The goal is a maximum zone-centre phonon frequency without LO shift of 615 cm⁻¹, within 10 cm⁻¹, among 13 crystals of space group Cm. The candidates are calculated one by one with GFN1-xTB in tblite. Below, each candidate is shown with its mean atomic mass, known beforehand.

```json
[
  {"candidate": "Al2GaAsP2", "mean atomic mass (u)": 43.4},
  {"candidate": "In6SbAs3P2", "mean atomic mass (u)": 91.4},
  {"candidate": "Al2Ga4As5P", "mean atomic mass (u)": 61.5},
  {"candidate": "WMoSe3S", "mean atomic mass (u)": 91.5},
  {"candidate": "SiGe8Sn", "mean atomic mass (u)": 72.8},
  {"candidate": "Al6SbAsP4", "mean atomic mass (u)": 40.2},
  {"candidate": "Ti5WC3", "mean atomic mass (u)": 51.0},
  {"candidate": "AlB3As2N2", "mean atomic mass (u)": 29.7},
  {"candidate": "Si4GeSn3", "mean atomic mass (u)": 67.6},
  {"candidate": "Al4Ga2As5P", "mean atomic mass (u)": 54.4},
  {"candidate": "Al2Ga4As3P3", "mean atomic mass (u)": 54.2},
  {"candidate": "Ti3VC2N2", "mean atomic mass (u)": 30.8},
  {"candidate": "Ga6SbAs5", "mean atomic mass (u)": 76.2}
]
```

Among crystals of space group Cm, a higher mean atomic mass has mostly gone together with a lower maximum zone-centre phonon frequency without LO shift in earlier results. We use this to choose the next candidate. A first calculation for In6SbAs3P2 gives a maximum zone-centre phonon frequency without LO shift of 336 cm⁻¹. Below target. The next choice is Al4Ga2As5P, with a lower mean atomic mass of 54.4 u. Its result is 399 cm⁻¹. Below target. A candidate with a lower mean atomic mass is taken: AlB3As2N2, mean atomic mass = 29.7 u, giving 872 cm⁻¹. From a straight line through the previous two points, the target should correspond to a mean atomic mass near 43.1 u. Al2GaAsP2, with 43.4 u, is the closest candidate left and comes out at 404 cm⁻¹. Drawing a straight line through the two latest results suggests a mean atomic mass of roughly 37.2 u. The closest remaining crystal is Al6SbAsP4, at 40.2 u, which yields 418 cm⁻¹. Because the result is too low, we choose Ti3VC2N2 next, whose mean atomic mass of 30.8 u is lower. Its value is 614 cm⁻¹. With this result the search is complete, as this crystal is the one we set out to find.